At what biaxial strain in the (0001) plane does Bi2S3 (R-3m) reach a maximum zone-centre phonon frequency without LO shift of 266.7 cm⁻¹, within 0.9 cm⁻¹? Calculations with rev-vdW-DF2 in VASP can answer that, as follows. The set of settings is fixed at -1.5, -0.75, 0, +0.75 and +1.5 %, and runs outside that set are not possible.

A first run at 0 % comes out at 258.1 cm⁻¹. Too low so far. To see which way the value moves, a second run at −1.5 % is needed, and it gives 267.2 cm⁻¹. That falls within the tolerance around the target, which ends the search.